For W3Mo (P2/m), the strain along [100] under uniaxial stress is varied until the transverse strain is within 0.05 % of 0.46 %. The runs use PBEsol in GPAW. The available settings are limited to -1.5, -0.75, +0.75 and +1.5 %.

Starting at +1.5 %, the result is -0.44 %. The value so far is too low. Since a crystal that is stretched in one direction usually shrinks across it, the next setting is +0.75 %, which gives -0.22 %.

A linear estimate based on the last two runs gives roughly -1.57 %. The next run uses -1.5 %, nearest to that, and yields 0.46 %. This meets the target within the tolerance. The search ends after three runs.

Runs described in this section are collected below in the order they were carried out.

```
strain (%),transverse strain (%)
1.5,-0.44
0.75,-0.22
-1.5,0.46
```